# Finding the share of Ba replaced by Sr that gives Ba (bcc) a desired volume per atom

Using the unnamed code with PBEsol, we looked for the share of Ba replaced by Sr at which Ba (bcc) attains a volume per atom of 52.73 Å³, accepting results within 0.40 Å³. Runs are available at 0, 25, 50, 75 and 100 % and at no other settings.

Beginning at 25 %, we find 56.41 Å³.

The result is above the target, but from one run the direction to take is unclear. A run at 75 % gives 52.98 Å³. That result lies within the tolerance, and no further runs were needed. The search took two runs in total.